Finding the pressure that gives Co8SiGe3 (P-6m2) a chosen lattice parameter c

Our goal is a lattice parameter c of 9.745 Å for Co8SiGe3 (P-6m2), within 0.008 Å, and the setting we can change is the pressure. We find it by running PET-OMAD-S calculations in UPET 0.3.1. It helps to know from the start that runs are possible only at 0, 2.5, 5 and 7.5 GPa and at no setting in between.

We begin at 0 GPa. This first run gives 9.809 Å. Let us use what we know from physics. The current value is too high, and pressure usually shortens the lattice parameters. That points us toward 2.5 GPa, and the calculation gives 9.766 Å.

We moved in the right direction, but not far enough. So we go on to 5 GPa and get 9.727 Å. The search ends without a matching setting. The target of 9.745 Å lies between the results for 2.5 GPa and 5 GPa, which are neighbouring settings, but neither result is within the tolerance. The closer of the two is 5 GPa, with 9.727 Å. A straight line between the two results would reach the target at about 3.8 GPa.